We want to know the biaxial strain in the (0001) plane at which Ga5InN6 (P3m1) has a strain normal to the plane of 0.50 %, to within 0.05 %. The runs below were done with r2SCAN+rVV10 in the unnamed code. Results can be looked up for the settings -1, -0.5, +0.5 and +1 %, but not for any intermediate setting.

The search begins with a run at +0.5 %. The result is -0.26 %. We know that a crystal that is stretched in a plane usually gets thinner across it. With the value too low, the next run uses -0.5 % and gives 0.26 %. Drawing a straight line through the last two results, we expect the target at about -0.96 %. The run at -1 %, the nearest setting we can use, gives 0.52 %. That is close enough to the target of 0.50 %, and the search ends after three runs.